At what share of Br replaced by Cl does the density of Cd3Br4F2 (I4/mmm) reach 4.33 g/cm³, to within 0.04 g/cm³? We answer this with calculations using PBEsol in the unnamed plane-wave code. Runs are available only at 0, 25, 50, 75 and 100 %, and no intermediate settings may be used.

At 75 %, the starting point, the result is 3.78 g/cm³. The value is below the target. Since one run alone does not show the direction, we try 100 % next and obtain 3.56 g/cm³. We went the wrong way, so we now calculate at 50 %, on the opposite side, and get 3.98 g/cm³. From a linear estimate through the last two runs, the target should lie near 8 %. The closest setting on offer is 0 %, which gives 4.34 g/cm³. Since this is close enough to the target of 4.33 g/cm³, no further runs are needed.